### Adjusting the strain along [100] under uniaxial stress until GaInN2 (P-4m2) has the required volume per atom

Goal: find the strain along [100] under uniaxial stress at which GaInN2 (P-4m2) has a volume per atom of 13.705 Å³ (±0.010 Å³). All runs used PET-OMat-S in UPET. Runs are only available at -2, -1, 0, +1 and +2 %.

I started at 0 % and got 13.811 Å³. Since stretching a crystal usually gives it more volume and the value so far is too high, -1 % is the next setting to try. It gives 13.744 Å³.

A straight line through the last two runs reaches the target at about -1.6 %. The nearest available setting is -2 %, which gives 13.671 Å³. Neither -2 % nor -1 % gets within the tolerance of the target, although 13.705 Å³ lies between their results and no setting exists between them. -2 % is closest with 13.671 Å³, and interpolating between the two gives about -1.5 %.